### Finding the biaxial strain in the (100) plane that gives Cd3HgSe4 (Pm) the wanted density

The aim here is to find the biaxial strain in the (100) plane at which Cd3HgSe4 (Pm) has a density of 6.315 g/cm³, within 0.020 g/cm³. The calculations use PBEsol in GPAW. Runs exist for -3.6, -2.4, -1.2 and 0 % and for no other settings.

Starting at 0 %, we get 6.266 g/cm³. So far the result is too low. We know that stretching a crystal usually lowers its density, so the search moves to -2.4 %. That run gives 6.438 g/cm³. The last two points, joined by a straight line, hit the target at about -0.7 %. At -1.2 %, the nearest setting on offer, the result is 6.350 g/cm³. No setting hits the target of 6.315 g/cm³. The results for -1.2 % and 0 %, which are neighbours, lie on either side of it, but neither is within the tolerance. The closer of the two is -1.2 %, with 6.350 g/cm³. A straight line between the two results reaches the target at about -0.7 %.